Here's the question. At what biaxial strain in the (001) plane does the mean nearest-neighbour distance of Zr3Ag (Cu3Au type) reach 3.1144 Å, within 0.0020 Å? We answer it with revPBE calculations in GPAW 26.7.0. The choices are -1.5, -1, -0.5 and 0 %. Those are the only settings we can run.

We start at 0 %. That gives 3.1317 Å. The last value was too high. We know stretching a crystal usually moves its atoms apart. That tells us the side to search. −1 % is next, and it gives 3.1001 Å. A linear estimate from the last two runs says about −0.55 %. Closest available is −0.5 %. It gives 3.1157 Å. Close enough to 3.1144 Å. We can stop.